Goal: a density of states near the Fermi level of 0.60 states/eV per atom, within 0.02 states/eV per atom, among 10 crystals that contain lanthanum. Method: SCAN in VASP, applied to one candidate after another. Before these calculations, all structures had been relaxed with PBE.

The mean atomic mass is available for all candidates:

```
candidate         structure  mean atomic mass (u)
La2ZnAu              P4/mmm                 135.0
LaTe              NiAs type                 133.3
LaTiAl2O6             P-3m1                  33.7
LaCo2SiGe              I4mm                  71.5
LaRuBi2O6                R3                  75.4
LaMoN3                 P4mm                  55.4
LaTi2BiO6               R32                  54.0
La2ScFeO6            P4/mmm                  47.5
LaFeSe3    cubic perovskite                  86.3
La2ZnAg              P4/mmm                 112.8
```

The trend holds within crystals that contain lanthanum. Earlier results link a higher mean atomic mass to a higher density of states near the Fermi level in most cases. So the mean atomic mass guides the choice.

The search begins with La2ZnAg, which gives 0.89 states/eV per atom. The result is too high. LaCo2SiGe has a lower mean atomic mass, namely 71.5 u. It comes out at 0.60 states/eV per atom. That crystal meets the target of 0.60 states/eV per atom. The search ends after two runs.